**Screening crystals of four elements by band gap**

Using PBE+D4 in VASP 6.6.1, I calculate the band gap of 12 crystals of four elements one at a time until one gives 4.402 eV within 0.200 eV. The geometries used here had been relaxed with PBEsol in advance.

Below, the candidates are listed with their known mean atomic mass.

| candidate | structure | mean atomic mass (u) |
|---|---|---|
| MgZn4Te2Se3 | R3m | 77.8 |
| BaInCuH6 | F-43m | 35.7 |
| Al2GaInO6 | Cm | 33.5 |
| AlBBiAs | R3m | 80.4 |
| Cs2LiGaI6 | P4/mmm | 110.4 |
| MgHg4Te2Se3 | R3m | 131.9 |
| BaSrNF | R3m | 64.5 |
| Li2HIO | Pnma | 31.6 |
| GaCdSbS4 | I-4 | 61.7 |
| MgZnAl4O8 | F-43m | 23.3 |
| GaIn2SbAs2 | P3m1 | 95.2 |
| MgCd4Te2Se3 | R3m | 96.6 |

My choice was guided by earlier results for crystals of four elements. In these, a higher mean atomic mass mostly comes with a smaller band gap.

For MgCd4Te2Se3, the first candidate, I get 0.409 eV.

The result is too low. I move to a lower mean atomic mass and try MgZnAl4O8 (23.3 u), which gives 4.507 eV.

This is the crystal I was looking for.